# Si2GeO6 (C222): search over strain along [001] under uniaxial stress for a target uniaxial stress

I am searching for the strain along [001] under uniaxial stress that brings the uniaxial stress of Si2GeO6 (C222) to -1.36 GPa, within 0.20 GPa. Each run is an LDA calculation in VASP 6.6.1. For this, I am restricted to runs at -2, -1, +1 and +2 %.

Starting at +2 %, I get 1.61 GPa. The current value is too high, and more stretching needs more tensile stress. That points me to +1 %, which came out at 0.79 GPa. The last two runs, joined by a straight line, point to about -1.6 %. The closest I can take is -2 %, which gives -1.44 GPa. Good enough: the result is within tolerance, and I made three runs in total.